This memo describes a search among 13 films with (010) faces for a crystal whose ionisation energy is 4.667 eV, within 0.100 eV. Each candidate is calculated in turn with LDA in GPAW.

For each candidate, the band gap has been calculated before. These values are collected in the table below.

```
candidate	crystal structure	film	band gap (eV)
GeSnS2(010)	Cm	3.9 Å	1.046
HfTiO4(010)	Pc	4.9 Å	3.439
ZnCd2Te2S(010)	Imm2	6.5 Å	0.837
PdPtSe2S2(010)	P2_1/c	5.6 Å	0.240
Ge5Te4S(010)	Cm	8.1 Å	0.548
Ga3AlAs4(010)	Cm	6.0 Å	0.800
SnSiO4(010)	Cmmm	12.7 Å	1.705
GeSnTe2(010)	Cm	6.4 Å	0.242
ZrHfO4(010)	Pmmn	3.5 Å	3.650
HfSnS3(010)	Pnma	5.5 Å	1.478
ZnHg2Te2Se(010)	–	13 Å, Se at the surface	0.413
NbAlO4(010)	Cmmm	12.9 Å	1.532
BaSnS2(010)	P2_1/c	17.8 Å	1.622
```

For films with (010) faces, earlier results indicate that the ionisation energy is mostly higher where the band gap is larger. The choice of candidates follows this trend.

First, ZrHfO4(010) is calculated, giving 6.359 eV. The result is above the target. We therefore move to a crystal with a smaller band gap, namely SnSiO4(010) (1.705 eV), which gives 7.561 eV. Against expectation, SnSiO4(010) lies further from the target. The band gap alone does not decide the outcome, so the search goes on. Since the value is too high, the next choice is GeSnTe2(010), with a smaller band gap of 0.242 eV. The result is 4.670 eV. With this result, the search for a crystal near 4.667 eV is complete.